The question is which strain along [1-100] under uniaxial stress gives Zr2Hf3N5 (R-3m) a mean nearest-neighbour distance of 2.2241 Å, within 0.0009 Å. Runs at several settings with PET-OMAD-S in UPET answer it. For reference, the available settings are -2, -1, 0, +1 and +2 %, and no others.

A first run is made at 0 %. The result is 2.2398 Å. So far the result is too high, and stretching a crystal usually moves its atoms apart. The search therefore continues with -1 %, and the value becomes 2.2315 Å. From the last two runs, a linear estimate gives roughly -1.9 %. The next run is at -2 %, the nearest available setting, with a result of 2.2237 Å. The value is now close enough to 2.2241 Å, and the search ends after three runs.